**Finding the pressure that gives Zn (hcp) the wanted Fermi velocity**

For Zn (hcp), I look for the pressure that brings the Fermi velocity to 14.52 ×10⁵ m/s, with a tolerance of 0.02 ×10⁵ m/s. Each run is a PBEsol calculation in VASP. For this question, I am limited to 0, 2, 4, 6 and 8 GPa.

I start with a run at 8 GPa and obtain 14.83 ×10⁵ m/s.

My first run used a setting at the end of the range, and its value came out too high. Only settings on one side remain, so I try 6 GPa next, which gives 14.76 ×10⁵ m/s.

A linear estimate based on the last two runs gives about −0.9 GPa. Since 0 GPa is the nearest setting available, I run it and find 14.37 ×10⁵ m/s.

The linear estimate from the last two runs puts the target at about 2.3 GPa. The nearest setting I can use is 2 GPa, and there I get 14.52 ×10⁵ m/s.

This is within the tolerance, so the search ends here.